## The strain along [001] under uniaxial stress that gives WSi2 (I4/mmm) a chosen mean nearest-neighbour distance

The target is a mean nearest-neighbour distance of 2.6151 Å for WSi2 (I4/mmm), within 0.0010 Å. The setting to vary is strain along [001] under uniaxial stress. Each run uses PBEsol in the unnamed code. The settings at which a calculation may be performed are restricted to -1.5, 0, +1.5 and +3 %.

At 0 %, the first run yields 2.5942 Å.

So far the result was too low. It is known that stretching a crystal usually moves its atoms apart. That pointed to +3 % as the next setting. The run gave 2.6147 Å.

The target is met within the tolerance. That ends the search after two runs.